# Control of the in-plane stress of Gd2O3 (P-3m1) by the biaxial strain in the (11-20) plane

We ask at which biaxial strain in the (11-20) plane the in-plane stress of Gd2O3 (P-3m1) reaches 1.6 GPa within 0.3 GPa, and answer this with PBEsol calculations in VASP. We compute this quantity only at -1.6, -0.8, +0.8 and +1.6 %.

A first calculation at +1.6 % gives 2.9 GPa. The value so far is too high. Since more stretching needs more tensile stress, the next run uses −0.8 %, which gives −1.5 GPa. Drawing a straight line through the two latest results places the target at about +0.89 %. At the nearest setting, +0.8 %, we find 1.5 GPa. The result meets the tolerance, and no further runs are needed.